The task: find the pressure at which Si5Ge (P2/m) has a mean nearest-neighbour distance of 2.363 Å, within 0.001 Å. We use SevenNet-0 in SevenNet for each run. The calculations can be done at 0, 1, 2 and 3 GPa. No other settings are available.

The first try is at 0 GPa, and it gives 2.372 Å. The last value was too high. Since pressure usually brings the atoms closer together, the right move is toward 1 GPa. The result there is 2.363 Å. Target met: 1 GPa gives 2.363 Å. In total we made two runs.